## Locating a crystal with a chosen effective electron mass among crystals that contain sodium

We look for a crystal among 10 crystals that contain sodium whose effective electron mass is 1.460 mₑ, to within 0.050 mₑ. Each candidate is calculated separately with LDA, using SIESTA 5.4.2.

The table below lists the minimum direct gap of each candidate, known from earlier calculations.

| candidate | structure | minimum direct gap (eV) |
|---|---|---|
| Na2O | Pn-3m | 0.66 |
| NaSrP | P-62m | 1.22 |
| NaLi5Sb2 | P3m1 | 1.52 |
| NaAlTe2 | I-42d | 2.22 |
| KNaNb2O6 | R3 | 2.01 |
| RbNaPb2I6 | P4/mmm | 1.04 |
| NaLiMg2F6 | Amm2 | 7.01 |
| NaN3 | R-3m | 4.09 |
| Na6Cr2BrClO8 | P4mm | 2.79 |
| Na2MgSe2 | Ibam | 2.08 |

Earlier results for crystals that contain sodium show that those with a larger minimum direct gap mostly have a larger effective electron mass. This guides the choice of the next candidate.

For RbNaPb2I6, the first candidate, the effective electron mass is 0.131 mₑ.

The result is below the target. We therefore choose a candidate with a larger minimum direct gap, namely NaN3 (4.09 eV), and obtain 1.425 mₑ.

This crystal is therefore the one we were looking for, and the search ends after two runs.